# Worked exercise: setting the shortest interatomic distance of NiS2 (Pnnm) through the pressure

We wanted to find the pressure at which the shortest interatomic distance of NiS2 (Pnnm) came to 2.078 Å, within 0.002 Å, and answered this with PBEsol calculations in the unnamed plane-wave code. Runs could be carried out only at -2, -1, 0, 0.3, 0.7, 1.5, 3, 5, 7.5 and 10 GPa, so the search was restricted to these settings.

The search started with a run at 1.5 GPa, which gave 2.094 Å. Given a value that was too high, and given that pressure usually brings the atoms closer together, the search moved to 5 GPa. The calculation returned 2.085 Å. A straight line through the last two runs reached the target at about 7.72 GPa. The nearest available setting was 7.5 GPa, which gave 2.078 Å. The value was within the tolerance of the target, which ended the search.

The table below lists every run described above, in the order in which it was carried out.

```
pressure (GPa)  shortest distance (Å)
1.5                             2.094
5                               2.085
7.5                             2.078
```